This entry searches for the biaxial strain in its plane at which the minimum direct gap of Ge2SeS (single layer) is 1.228 eV, allowing 0.010 eV. LDA calculations in CP2K supply the values. Runs are possible only at the following settings: -1.2, 0, +1.2 and +2.4 %.

The first run, at 0 %, gives 1.048 eV.

The result lies below the target, and the direction is not yet known. A run at +2.4 % gives 1.222 eV.

The result is within the tolerance, so no further runs are needed. The search took two runs in total.